The task in this entry is to find, among 15 crystals of four elements, one whose Young's modulus is 353.80 GPa within 8.00 GPa. Each candidate is calculated separately with PET-OMat-S+D3(BJ) in UPET. For each candidate, the table gives its volume per atom from earlier calculations.

| candidate | structure | volume per atom (Å³) |
|---|---|---|
| Al3CuP2Se2 | P-4m2 | 20.7 |
| MgZnCd2Te4 | P3m1 | 32.6 |
| ZrTi2VO8 | Cm | 12.7 |
| In5CuSe4S4 | Cmm2 | 25.8 |
| Al2InAsP2 | Imm2 | 22.6 |
| Sc6AlInN8 | C2/m | 11.1 |
| Ti2AlNi2P | R3m | 14.1 |
| CsRbPb2Cl6 | Pmn2_1 | 32.1 |
| AlInCu2O4 | R-3m | 11.9 |
| Cd4Te2SeS | Pm | 30.7 |
| InSb3Te3Se3 | R3m | 28.6 |
| ZrTiCo2As2 | P-4m2 | 15.1 |
| AlB2AsP2 | Imm2 | 14.7 |
| Zr2TiZn3N6 | P31m | 11.7 |
| TiSn3SeS7 | P3m1 | 22.1 |

Earlier results for crystals of four elements show that those with a larger volume per atom mostly have a lower Young's modulus, and I use this to guide the choice. ZrTiCo2As2 comes first and gives 233.89 GPa. Too low. I therefore pick Sc6AlInN8, whose volume per atom is smaller at 11.1 Å³, and obtain 351.34 GPa. This is the crystal I was looking for.